The aim was to find the strain along [010] under uniaxial stress at which the density of Sr2ZnWO6 (P2_1/c) reached 6.922 g/cm³, within 0.004 g/cm³. This was determined by calculations with PBEsol in VASP 6.6.1. Calculations could be carried out only at -1.5, -0.75, 0, +0.75 and +1.5 %.

A first calculation at 0 % yielded 6.944 g/cm³.

+1.5 % was tried next and gave 6.902 g/cm³. It had been chosen because the value was too high and because stretching a crystal usually lowers its density.

A straight line through the last two runs reached the target at about +0.79 %. The nearest available setting, +0.75 %, gave 6.923 g/cm³.

This met the tolerance, and the search stopped after three runs.